For ZnBeS2 (R3m), we want to find the strain along [0001] under uniaxial stress at which the band gap comes to 4.62 eV, within 0.01 eV. We answer this with calculations using GLLB-SC in GPAW 26.7.0. These calculations did not relax the structures themselves. The structures had already been relaxed with PBEsol. We cannot choose any setting we like here. The only ones we can run are 0, +0.5, +1 and +1.5 %.

The search starts at 0 %, where the result is 4.66 eV. A value that is too high at an extreme setting narrows the search a good deal: only the settings on one side are left. Following this, we move on to +0.5 %. The calculation gives 4.62 eV. This is close enough to the target of 4.62 eV, so the search ends after two runs.